Crystals of space group P4mm screened for minimum direct gap

The search looks among 10 crystals of space group P4mm for one with a minimum direct gap of 2.321 eV ± 0.100 eV. Candidates are calculated one by one with PBEsol in VASP.

The table below lists the formation energy of every candidate, taken from earlier calculations.

| candidate | formation energy (eV/atom) |
|---|---|
| MgHfO3 | -2.96 |
| SrTaNO2 | -2.47 |
| BaMg2AsP | -0.86 |
| CaHfO3 | -3.40 |
| SrHfO3 | -3.47 |
| MgHfS3 | -1.17 |
| K2Ag2TeSe | -0.61 |
| SrTi2GeO6 | -2.78 |
| Pb2TeSe | -0.29 |
| CsNbO3 | -2.56 |

Among crystals of space group P4mm, a higher formation energy has mostly gone with a smaller minimum direct gap in earlier results, and the search uses this as a guide.

The search begins with Pb2TeSe, which gives 0.372 eV.

The result falls short of the target. Moving to a lower formation energy, we take SrTaNO2 (-2.47 eV/atom), which gives 0.926 eV.

Below target, so the search moves to SrHfO3, with a lower formation energy (-3.47 eV/atom), and obtains 3.978 eV.

A straight line through the last two results puts the target at a formation energy of about -2.93 eV/atom. Of the remaining crystals, MgHfO3 comes nearest (-2.96 eV/atom) and gives 2.295 eV.

This crystal fits the requirement within the tolerance, which completes the search after four runs.